Calculations with PET-MAD-S 1.6+D3(BJ), performed in UPET 0.3.1, were used to establish at which biaxial strain in the (100) plane the volume per atom of Si3Ge3N8 (Pm) came to 11.618 Å³ within a tolerance of 0.020 Å³. Runs were possible only at the following settings: 0, +1, +2 and +3 %.

The initial setting was 0 %, for which 11.225 Å³ was obtained.
The current value was too low, and because stretching a crystal usually gives it more volume, the search turned to the side this implied. At +1 % the result was 11.358 Å³.
The last two results, joined by a straight line, pointed to roughly +3.0 %. Since +3 % was the nearest available setting, the run was made there, giving 11.618 Å³.
This met the target of 11.618 Å³ within the tolerance, and no further runs were made.